At which biaxial strain in the (0001) plane does the density of ZnCdTeSe (R3m) reach 5.31 g/cm³, within 0.01 g/cm³? We answer this with PBE calculations in GPAW. Keep in mind that runs can be done at -1.6, -0.8, 0, +0.8 and +1.6 % and nowhere in between.

We start at 0 % and get 5.42 g/cm³. Because stretching a crystal usually lowers its density, a value that is too high points to +0.8 %. That run gives 5.37 g/cm³. A linear estimate from the last two runs points to about +1.76 %, so we run at +1.6 %, the closest setting, and get 5.31 g/cm³. The result is within the tolerance, so no more runs are needed. The search took three runs.